This search looks for the biaxial strain in the (100) plane that gives CdPb3Se4 (C2/m) a volume per atom of 28.012 Å³, within 0.060 Å³. All runs use rSCAN in VASP. Calculations can be done for -1.5, 0, +1.5 and +3 % and for no other settings.

The first run is at 0 %. It gives 27.659 Å³.

Stretching a crystal usually gives it more volume. The value so far is too low. So +3 % is tried next. It gives 28.399 Å³.

The last two points on a straight line give about +1.4 % for the target. The run goes to +1.5 %, the nearest option, and gives 28.035 Å³.

The value is within the tolerance. The target was 28.012 Å³. Runs made: three runs.